This section seeks the biaxial strain in the (001) plane that brings the volume per atom of MnPS3 (C2/m) to 19.4 Å³, within 0.1 Å³. The calculations are done with rev-vdW-DF2 in VASP 6.6.1. Only the settings -1.6, -0.8, 0, +0.8 and +1.6 % were available for the runs.

First, 0 % is tried, giving 19.9 Å³. It is known that stretching a crystal usually gives it more volume. With the present value too high, the next run therefore uses -0.8 %, which yields 19.7 Å³. The last two runs, joined by a straight line, place the target at about -2.00 %. At -1.6 %, the nearest setting to that, the result is 19.4 Å³. With this value inside the tolerance, the search is complete after three runs.